## Finding the strain along [010] under uniaxial stress at which Ta2W3Si5Ge5 (Cm) reaches a target mean nearest-neighbour distance

Which strain along [010] under uniaxial stress gives Ta2W3Si5Ge5 (Cm) a mean nearest-neighbour distance of 2.6376 Å, within 0.0010 Å? Runs with PBEsol in the unnamed plane-wave code are carried out until this is settled. Each run must use one of the following settings: -3.6, -2.4, -1.2 and 0 %.

We begin at 0 % and obtain 2.6414 Å. It is known that stretching a crystal usually moves its atoms apart. With the present value too high, the search therefore continues with -2.4 %, and the result is 2.6286 Å. According to a straight line through the last two points, the target lies at roughly -0.7 %. At -1.2 %, the nearest available setting, the value is 2.6378 Å. The result falls within the tolerance, and the search stops after three runs.